Goal: find the biaxial strain in the (100) plane at which SnSiO4 (Pmn2_1) has a mean nearest-neighbour distance of 1.8683 Å, within 0.0010 Å. We use LDA calculations in SIESTA. The data set covers -0.75, 0, +0.75 and +1.5 % and no other settings.

First run: at +0.75 %, 1.8609 Å. The last value was too low. It is known that stretching a crystal usually moves its atoms apart. The next run therefore uses +1.5 %, and the result is 1.8683 Å. The result is within the tolerance, so no further run is needed.